r2SCAN calculations in VASP 6.6.1 are used to find, among 11 crystals of space group I4/mmm, one with an effective electron mass of 0.354 mₑ. A result within 0.010 mₑ counts as a match. Candidates are calculated one by one.

The table lists the minimum direct gap of each candidate, taken from earlier calculations.

```json
[
  {"candidate": "BaBe2As2", "minimum direct gap (eV)": 0.53},
  {"candidate": "Ag5I4F", "minimum direct gap (eV)": 1.40},
  {"candidate": "Cs2Sr2BrCl5", "minimum direct gap (eV)": 5.41},
  {"candidate": "Sc4InN5", "minimum direct gap (eV)": 0.61},
  {"candidate": "Ba3In2O6", "minimum direct gap (eV)": 1.93},
  {"candidate": "SiO2", "minimum direct gap (eV)": 6.07},
  {"candidate": "Sr2PbO4", "minimum direct gap (eV)": 2.22},
  {"candidate": "YSc2InN4", "minimum direct gap (eV)": 1.08},
  {"candidate": "MgGe2SeS2", "minimum direct gap (eV)": 0.68},
  {"candidate": "Y2MgO4", "minimum direct gap (eV)": 3.66},
  {"candidate": "Al2GaN3", "minimum direct gap (eV)": 4.20}
]
```

Within crystals of space group I4/mmm, the effective electron mass is mostly larger where the minimum direct gap is larger. Earlier results show this trend. It guides which candidate comes next. Cs2Sr2BrCl5 is calculated first. It gives 0.414 mₑ. The result is above the target. The next candidate should have a smaller minimum direct gap. Al2GaN3, at 4.20 eV, gives 0.494 mₑ. The run for Al2GaN3 went the wrong way. The minimum direct gap evidently does not settle the outcome by itself. To come down, the search turns to a smaller minimum direct gap: Sr2PbO4 (minimum direct gap 2.22 eV) yields 0.414 mₑ. The last two points, joined by a straight line, reach the target near a minimum direct gap of 0.74 eV. MgGe2SeS2 is the nearest candidate left (0.68 eV). It gives 0.161 mₑ. By a straight line through the last two results, the target lies at a minimum direct gap of about 1.85 eV. Among those not yet calculated, Ba3In2O6 is closest, with 1.93 eV. Its result is 0.355 mₑ. The search ends with this crystal, after five runs. Its result is within the tolerance.